The task is to find, among 8 crystals of space group C2, a crystal with a minimum optical phonon frequency of 32 cm⁻¹ to within 4 cm⁻¹. Each candidate is calculated in turn with MACE-MPA-0 in MACE.

Earlier calculations provide the volume per atom for every candidate, as summarised below.

| candidate | volume per atom (Å³) |
|---|---|
| YAlSi2O7 | 11.3 |
| CdSi2PbO7 | 13.1 |
| SiGe2SnO8 | 16.9 |
| Si2CO6 | 10.7 |
| TiTaSi3Ge | 14.8 |
| Nb2S5 | 27.0 |
| Cd2Ge2Sb3P | 29.8 |
| LuYSi2O7 | 13.1 |

Earlier results for crystals of space group C2 show that those with a larger volume per atom mostly have a lower minimum optical phonon frequency, and this guided the choice of candidates.

The search starts with SiGe2SnO8, for which the minimum optical phonon frequency is 66 cm⁻¹. To bring the result down, we choose a crystal with a larger volume per atom, Nb2S5 at 27.0 Å³, which gives 36 cm⁻¹. This crystal therefore meets the target of 32 cm⁻¹, which completes the search after two runs.